A band gap of 1.499 eV, within 0.100 eV, was sought among 12 crystals of space group Cm by calculating one candidate at a time with PBE in GPAW. The structures used had been relaxed beforehand with PBEsol. The mean atomic mass of each candidate is already known and is listed below.

```
candidate	mean atomic mass (u)
Mn2BiSbSe4I2	101.0
LuAlGa2O6	43.7
Al3Ga2InSb6	88.8
Ba3HfAl2O8	55.2
GeSnTe2	111.6
K4AgAuBiSb	99.0
ZrTi3O8	30.2
Sn2Pb3Te4Se	144.8
Si3PbC4	42.4
Cd6Te2SeS3	92.1
Ge2Sb2Te5	114.1
TaNb3V2C3	66.4
```

Among crystals of space group Cm, a higher mean atomic mass has been found in earlier results to go mostly with a smaller band gap, and the choice of candidates was guided accordingly. The first candidate is TaNb3V2C3, whose band gap was calculated as 0.000 eV. A crystal with a lower mean atomic mass was needed after this low value, and Si3PbC4, at 42.4 u, was calculated, giving 1.563 eV. The search was accordingly concluded, this crystal being the one that was looked for.